# The effective hole mass of WMoS4 (R3m) and the strain along [1-100] under uniaxial stress that delivers it

At what strain along [1-100] under uniaxial stress does the effective hole mass of WMoS4 (R3m) reach 0.69 mₑ, to within 0.01 mₑ? Calculations with PBE+D3(BJ) in VASP 6.6.1 answer the question. The choice is limited, as the calculations can be carried out only at -1.5, 0, +1.5 and +3 %.

At 0 %, the starting point, the result is 0.66 mₑ. That is too low, and a single run does not show which way to go, so a second is made at -1.5 %. It gives 0.69 mₑ. That is within the tolerance, so the search stops here.